### Matching a required density within a set of crystals that contain carbon

Let us find, among 12 crystals that contain carbon, one whose density is 7.631 g/cm³ within 0.200 g/cm³. We calculate the candidates one by one with PET-OMat-S in UPET. We already know the mean atomic mass of every candidate, as listed below.

| candidate | structure | mean atomic mass (u) |
|---|---|---|
| Zr5Si2C3 | R-3m | 54.83 |
| Mo2SiC | R-3m | 58.00 |
| MnCrC2O6 | R-3 | 22.70 |
| GeSnPbC | P-4m2 | 102.64 |
| LaYB8C4 | I4/mmm | 25.88 |
| HfTaC2 | P-6m2 | 95.87 |
| GeSnC12 | R3m | 23.96 |
| Zr2TiC3 | P-3m1 | 44.39 |
| TaNb2Cr3C6 | P-6 | 49.57 |
| Zr3HfCN3 | R3m | 63.27 |
| TiCrC2 | P4/mmm | 30.97 |
| Hf2Nb4B4C | C2 | 71.26 |

Earlier results for crystals that contain carbon show that those with a higher mean atomic mass mostly have a higher density. We use this to guide the choice.

Our first calculation is for Hf2Nb4B4C, and it gives a density of 8.666 g/cm³. Too high a result points to a lower mean atomic mass, and Mo2SiC, at 58.00 u, is calculated next, yielding 7.449 g/cm³. This crystal meets the target, and we have found it after two runs.